The task is to pick out, from 12 crystals that contain ruthenium, a crystal whose maximum zone-centre phonon frequency without LO shift is 198.57 cm⁻¹ within 20.00 cm⁻¹. Each candidate is calculated in turn with PET-MAD-S 1.6, using UPET 0.3.1.

For reference, these are the mean nearest-neighbour distances of the candidates, known from earlier calculations:

| candidate | structure | mean nearest-neighbour distance (Å) |
|---|---|---|
| TaVRu2 | P4/mmm | 2.62 |
| Al4CuRu | Cmmm | 2.57 |
| Ru3WO8 | Pmmm | 1.95 |
| RuWP2 | Pmn2_1 | 2.42 |
| LuRuB | P-62m | 2.47 |
| LaPdRuSn2 | I-4m2 | 2.80 |
| Ru2Mo2P3C | P3m1 | 2.33 |
| TiNbRu2 | Heusler | 2.71 |
| RuAs4 | P2_1/c | 2.44 |
| LaRuC | P4/nmm | 2.42 |
| InRu2W | Heusler | 2.72 |
| TiCrRu2O8 | P2/m | 1.91 |

Earlier results for crystals that contain ruthenium show that those with a larger mean nearest-neighbour distance mostly have a lower maximum zone-centre phonon frequency without LO shift, so I used that to guide the choice. The first candidate was Ru2Mo2P3C, with a maximum zone-centre phonon frequency without LO shift of 446.48 cm⁻¹. The value is too high, so the next choice was TiNbRu2, whose mean nearest-neighbour distance is larger at 2.71 Å. It came out at 246.64 cm⁻¹. The linear estimate from the last two results is a mean nearest-neighbour distance of about 2.80 Å. The remaining candidate nearest to that is LaPdRuSn2, at 2.80 Å, and it gave 210.57 cm⁻¹. Since that is close enough to 198.57 cm⁻¹, this crystal is the one the search was meant to find, and the search ends after three runs.